The search is among 8 crystals that contain ruthenium. The target is a density of states near the Fermi level of 0.49 states/eV per atom, within 0.03 states/eV per atom. Calculations are made singly, with TPSS in Quantum ESPRESSO 7.5. For the structures, an earlier relaxation with PBEsol was used.

The table below gives the known mean atomic mass of every candidate.

```
candidate         mean atomic mass (u)
RuS2 (rutile)                     55.1
RuO2 (rutile)                     44.4
AlRu (CsCl type)                  64.0
NiRu3 (Immm)                      90.5
TaCoRuMo (Pmmm)                  109.2
TiCoRuMo (Pmmm)                   76.0
CoRuWMo (Pmmm)                   109.9
TaRu (CsCl type)                 141.0
```

Among crystals that contain ruthenium, a higher mean atomic mass has mostly been found together with a higher density of states near the Fermi level. The choice of candidates is guided by this.

The first choice is AlRu, with a result of 0.78 states/eV per atom. The result is too high. A lower mean atomic mass is therefore sought. RuO2 is chosen (44.4 u), and it gives 0.51 states/eV per atom. This crystal meets the requirement. The search is finished after two runs.